To establish the biaxial strain in the (100) plane that gives Cd5TeSe2S2 (I-4m2) a mean nearest-neighbour distance of 2.6189 Å (tolerance 0.0010 Å), a series of PET-MAD-S 1.6 calculations was performed with UPET. Runs are available at -0.75, 0, +0.75 and +1.5 % and at no other settings.

The first run was performed at +1.5 % and gave 2.6315 Å. It is known that stretching a crystal usually moves its atoms apart. With the current value too high, the search moved to 0 %, where the result was 2.6189 Å. With this value inside the tolerance, the search was concluded.